Search among films with (110) faces for a specified ionisation energy

For 11 films with (110) faces, the ionisation energy is computed one by one with HSE06@PBE using GPAW 26.7.0, until a value of 6.5 eV within 0.1 eV is found. The geometries used here had been relaxed with PBEsol.

For each candidate, the band gap from earlier calculations is given in the table below.

```
candidate     crystal structure              film  band gap (eV)
SnSiO4(110)              C222_1            10.2 Å          4.238
Ga3AsP2(110)             Cmc2_1            11.4 Å          2.024
Ga2InN3(110)             Cmc2_1             9.9 Å          2.122
SnC(110)            zinc blende   8.9 Å, H-capped          2.518
RbCl(110)             CsCl type            11.0 Å          5.535
Si(110)                 diamond   3.8 Å, H-capped          2.869
MgSe(110)           zinc blende            12.6 Å          3.668
CsF(110)              rock salt            10.5 Å          6.126
GaN(110)            zinc blende             4.8 Å          2.426
MgSiP2(110)               I-42d             4.1 Å          2.023
C(110)                  diamond  15.1 Å, H-capped          2.705
```

In earlier results for films with (110) faces, the band gap and the ionisation energy mostly rise together: a larger band gap is accompanied by a higher ionisation energy. The choice of candidates follows this trend.

The first candidate is SnSiO4(110), and its ionisation energy comes out as 9.7 eV.

The value exceeds the target. Next, MgSiP2(110) is chosen for its smaller band gap (2.023 eV), and 6.0 eV is obtained.

A straight line through the last two results puts the target at a band gap of about 2.322 eV. Of the candidates left, GaN(110) comes nearest, at 2.426 eV. It gives 6.5 eV.

This is the crystal that was sought, and the search ends after three runs.